Among 11 crystals that contain oxygen, the task is to find one with a minimum direct gap of 3.7 eV, within 0.1 eV. The minimum direct gap is calculated with PBE in GPAW 26.7.0, one candidate at a time. Previous calculations provide the formation energy for all candidates, summarised here.

```json
[
  {"candidate": "BaSrHf2O6 (Imm2)", "formation energy (eV/atom)": -3.308},
  {"candidate": "Si3GeO8 (P-4m2)", "formation energy (eV/atom)": -2.352},
  {"candidate": "TaPb2BiO6 (Amm2)", "formation energy (eV/atom)": -1.665},
  {"candidate": "Hf2SiGeO8 (Cmmm)", "formation energy (eV/atom)": -2.635},
  {"candidate": "SrHfAl2O6 (P-3m1)", "formation energy (eV/atom)": -2.892},
  {"candidate": "ZrHfGe2O6 (P4/mmm)", "formation energy (eV/atom)": -2.072},
  {"candidate": "ZnPdO2 (Pmna)", "formation energy (eV/atom)": -0.849},
  {"candidate": "Cs6I4O (R-3c)", "formation energy (eV/atom)": -1.510},
  {"candidate": "Lu2TaNbO8 (P2)", "formation energy (eV/atom)": -3.155},
  {"candidate": "MgSi2GeO6 (R3)", "formation energy (eV/atom)": -2.231},
  {"candidate": "MgTiO3 (P4mm)", "formation energy (eV/atom)": -2.722}
]
```

The selection is guided by a trend seen in earlier results for crystals that contain oxygen: a higher formation energy mostly comes with a smaller minimum direct gap.

We start with TaPb2BiO6, which gives 2.0 eV.

This is too low, so the next candidate has a lower formation energy: MgTiO3, whose formation energy is -2.722 eV/atom. It gives 3.2 eV.

A linear estimate from the last two results places the target near a formation energy of -3.162 eV/atom. The closest remaining candidate is Lu2TaNbO8 (-3.155 eV/atom), which gives 3.7 eV.

This crystal meets the requirement, and the search ends here.